Our search covers 15 crystals that contain magnesium. The target is a shear modulus of 6.33 GPa with a tolerance of 1.00 GPa. Each step is one calculation with CHGNet 0.3.0 in the chgnet package. Earlier calculations provide a useful starting point. The table lists the volume per atom of every candidate.

```json
[
  {"candidate": "Mg2Pb", "structure": "antifluorite", "volume per atom (Å³)": 27.90},
  {"candidate": "MgZnMo2O8", "structure": "P2", "volume per atom (Å³)": 11.43},
  {"candidate": "Mg2Sn", "structure": "antifluorite", "volume per atom (Å³)": 26.36},
  {"candidate": "MgF2", "structure": "Pbcn", "volume per atom (Å³)": 11.17},
  {"candidate": "Mg2Si", "structure": "antifluorite", "volume per atom (Å³)": 21.46},
  {"candidate": "Mg2Cd3S5", "structure": "I-4m2", "volume per atom (Å³)": 24.98},
  {"candidate": "Mg2Cu", "structure": "antifluorite", "volume per atom (Å³)": 20.23},
  {"candidate": "LuMg3", "structure": "Cu3Au type", "volume per atom (Å³)": 24.61},
  {"candidate": "LuMg", "structure": "CsCl type", "volume per atom (Å³)": 25.97},
  {"candidate": "MgHgSe2", "structure": "P-4m2", "volume per atom (Å³)": 28.97},
  {"candidate": "MgMnSO", "structure": "Cm", "volume per atom (Å³)": 14.32},
  {"candidate": "MgCdW2O8", "structure": "P2", "volume per atom (Å³)": 12.42},
  {"candidate": "MgRh2O4", "structure": "spinel", "volume per atom (Å³)": 11.60},
  {"candidate": "MgBe2N2", "structure": "P-3m1", "volume per atom (Å³)": 7.74},
  {"candidate": "MgSc", "structure": "CsCl type", "volume per atom (Å³)": 22.92}
]
```

We can make use of earlier results for crystals that contain magnesium. In those, the volume per atom and the shear modulus mostly move in opposite directions, so a larger volume per atom points to a lower shear modulus.

1. Our first calculation is for MgZnMo2O8. The shear modulus is 25.16 GPa.
2. The value is above the target. We therefore choose MgMnSO, which has a larger volume per atom of 14.32 Å³, and obtain 33.01 GPa.
3. With MgMnSO we moved away from the target, not toward it. The volume per atom is a guide, not a rule, so the search continues. We are above the target, so the next crystal should have a larger volume per atom. MgSc fits, with 22.92 Å³, and gives 7.21 GPa.

This crystal meets the target of 6.33 GPa. The search took three runs.